This section looks for the biaxial strain in the (0001) plane that gives AlWN2 (P3m1) a volume per atom of 11.860 Å³, allowing a tolerance of 0.030 Å³. The calculations were carried out with SevenNet-0 in SevenNet. Because the available runs cover just -1.5, 0, +1.5 and +3 %, the question can only be answered to the resolution of these settings.

Starting at -1.5 % gives a value of 11.382 Å³.

It is known that stretching a crystal usually gives it more volume. As the result up to this point was too low, this pointed towards 0 %, which gave 11.634 Å³.

The last two runs, joined by a straight line, point to about +1.3 %. At +1.5 %, the closest setting to that, the value is 11.861 Å³.

The result is within the tolerance of the target, so the search finished after three runs.